# Finding the strain along [100] under uniaxial stress that gives B3AsP2 (I-4m2) a chosen transverse strain

Suppose we want the transverse strain of B3AsP2 (I-4m2) to be 0.09 %, within 0.02 %. At which strain along [100] under uniaxial stress does this happen? We find out through calculations with GFN1-xTB, run in tblite 0.8.0. Only -1, -0.5, +0.5 and +1 % are available as settings for the runs, and any answer must be chosen from among them.

The first run is made at +0.5 % and gives a value of −0.08 %. Because the current value is too low, we need to push it the other way. Here a basic physical fact helps: a crystal that is stretched in one direction usually shrinks across it. Following it, we choose −1 % and obtain 0.16 %. A linear estimate from the last two runs points to roughly −0.56 %. The nearest setting we can use is −0.5 %, which gives 0.08 %. The result lies within the tolerance, which means the search is finished. Reaching 0.09 % took three runs.